# Finding the share of P replaced by As that gives GaP (zinc blende) a target lattice parameter a

At what share of P replaced by As does the lattice parameter a of GaP (zinc blende) come to 5.71 Å, within 0.01 Å? To find out, we ran PBE calculations in GPAW at several settings. The settings open to us are 0, 25, 50, 75 and 100 %, and no runs are possible in between.

Starting from 25 %, the result is 5.60 Å. This is too low, and a single run does not tell us which way to go, so a second run is made at 50 %. It gives 5.65 Å. A linear estimate based on the last two runs suggests about 80 %, so the next run is at 75 %, which comes out at 5.71 Å. This meets the tolerance, and the search is finished.